For Fe3Co2 (Fmmm), we looked for the biaxial strain in the (001) plane at which the volume per atom was 11.622 Å³, give or take 0.020 Å³. We ran PET-OMat-S in UPET 0.3.1 at one setting after another. We could only run calculations at 0, +0.75, +1.5 and +2.25 %, so we limited the search to these settings.

The first run, at 0 %, gave 11.386 Å³. At this point the value was too low. We knew that stretching a crystal usually gives it more volume, so we chose +0.75 % as the next setting, on the side that this pointed to. It gave 11.501 Å³. The last two runs defined a straight line, which met the target at about +1.54 %. We chose +1.5 % as the nearest setting, and it gave 11.611 Å³. Since this was close enough to the target of 11.622 Å³, no further runs were needed.